We look for the biaxial strain in the (0001) plane that brings the minimum direct gap of Ga5In2P7 (R3m) to 0.577 eV, allowing a deviation of 0.007 eV. Each run uses LDA in CP2K. These calculations use structures that had already been relaxed with PBE. Keep in mind that the crystal can be computed at -1.5, -0.75, 0, +0.75 and +1.5 % only.

The first run, at 0 %, gives 0.544 eV. The value is below the target. With only one run, the direction is not yet known, so we try -0.75 % as well and obtain 0.576 eV. That result is close enough to 0.577 eV, and the search stops after two runs.